## Screening crystals that contain aluminium for a target density

I search 12 crystals that contain aluminium for a density of 4.5 g/cm³, within 0.2 g/cm³. Each candidate gets its own PBE calculation in VASP. I start from the known mean atomic mass of the candidates, listed here.

| candidate | structure | mean atomic mass (u) |
|---|---|---|
| TiAl3 | Pmmm | 32.20 |
| Ta2Al5 | Cmmm | 70.97 |
| RbLiAlH4 | F-43m | 17.63 |
| ScAl2 | CdI2 type | 32.97 |
| AlGa3N2 | R-3m | 44.03 |
| AlAs4 | P-4m2 | 65.33 |
| Al5As | P-6m2 | 34.97 |
| AlAs3 | P6_3/mmc | 62.94 |
| Al3Cl | Cu3Au type | 29.10 |
| AlNi5 | C2/m | 53.41 |
| AlIn2Sb2As | P4/mmm | 95.84 |
| CaAl4O | P4/mmm | 27.33 |

The choice follows a trend from earlier results for crystals that contain aluminium: a higher mean atomic mass mostly comes with a higher density.

The first candidate is TiAl3, with a density of 3.3 g/cm³.

The value is too low. Next is AlGa3N2, with a higher mean atomic mass of 44.03 u, and it gives 4.5 g/cm³.

That is within the tolerance, so this is the crystal the search was for.